We search 11 crystals of space group Pa-3 that contain oxygen for a minimum direct gap of 6.52 eV, within 0.10 eV. One candidate is calculated at a time, with r2SCAN in VASP.

The following table gives the known mean nearest-neighbour distance of the candidates. All values are from earlier calculations.

```
candidate  mean nearest-neighbour distance (Å)
CdO2                                    1.7697
SnO2                                    2.0820
SiO2                                    1.8164
GeO2                                    1.9209
BaO2                                    1.8988
MgO2                                    1.6893
AlHO2                                   1.3730
SnSe2O6                                 1.7506
ZnO2                                    1.6952
SnS2O6                                  1.5979
SnTe2O6                                 1.8931
```

In earlier results for crystals of space group Pa-3 that contain oxygen, the mean nearest-neighbour distance and the minimum direct gap mostly move in opposite directions. A larger mean nearest-neighbour distance points to a smaller minimum direct gap. This guides the search.

First candidate: SnS2O6. Result: 3.01 eV.

This is too low. So a crystal with a smaller mean nearest-neighbour distance is next: AlHO2, with 1.3730 Å. It gives 6.50 eV.

This crystal meets the target of 6.52 eV. The search ends here.